**The pressure at which Ni3Pd (Fm-3m) reaches the wanted maximum atomic spin moment**

The question was at which pressure the maximum atomic spin moment of Ni3Pd (Fm-3m) reaches 0.554 μB, to within 0.004 μB. I've tried to answer it with PBEsol calculations in ABINIT. I should mention that I'm limited to 0, 3, 6 and 12 GPa, and runs at any other setting aren't possible.

A first calculation at 0 GPa came out at 0.642 μB. The first run used a setting at one end of the range, and its result was too high. That leaves only the settings on one side, so I tried 3 GPa next, which gave 0.625 μB. Fitting a straight line to the last two runs points to about 15.5 GPa. The run at 12 GPa, as close to that as the settings allow, gave 0.556 μB. That falls within the tolerance, so no further runs were needed.